### Picking a crystal with a set effective electron mass from crystals of space group Pm

Which of 12 crystals of space group Pm has an effective electron mass of 0.31 mₑ, within 0.05 mₑ? The effective electron mass is calculated for one candidate at a time, with PBE in CP2K 2026.2. The crystal structures had been relaxed with PBEsol before these calculations.

Earlier calculations give the band gap for every candidate, as shown in the table.

| candidate | band gap (eV) |
|---|---|
| BaCaZr2O6 | 3.12 |
| ScAlN2 | 0.73 |
| TiSi4GeN8 | 2.05 |
| BaCaHf2O6 | 3.52 |
| BaCaTi2O6 | 2.13 |
| Mg3CdHgSe4S | 0.72 |
| HfTi3O8 | 2.96 |
| Ga3AlAs4 | 0.72 |
| Hf3SiGe2N8 | 1.97 |
| BaSnC2S2N2Cl2 | 2.53 |
| BaSrTi2O6 | 1.98 |
| CsLiH2O2 | 3.06 |

Among crystals of space group Pm, a larger band gap mostly goes with a larger effective electron mass, according to earlier results. The search uses this to choose the next candidate.

1. First in line is BaCaHf2O6, with a calculated value of 0.56 mₑ.
2. To bring the value down, the search moves to a smaller band gap. With 3.06 eV, CsLiH2O2 is chosen, and it gives 0.51 mₑ.
3. This is too high, so a crystal with a smaller band gap is tried next: BaSnC2S2N2Cl2, whose band gap is 2.53 eV. It gives 0.88 mₑ.
4. The result for BaSnC2S2N2Cl2 moved away from the target, against the rule of thumb, so the band gap does not account for everything. The search goes on. Since the value is too high, we turn to Hf3SiGe2N8, with a smaller band gap of 1.97 eV. The result is 0.42 mₑ.
5. The result lies above the target. The next candidate therefore has a smaller band gap: Mg3CdHgSe4S, at 0.72 eV, which gives 0.11 mₑ.
6. Since the value is too low, we turn to ScAlN2, with a larger band gap of 0.73 eV. The result is 0.34 mₑ.

This crystal is the one that was looked for, and the search ends here.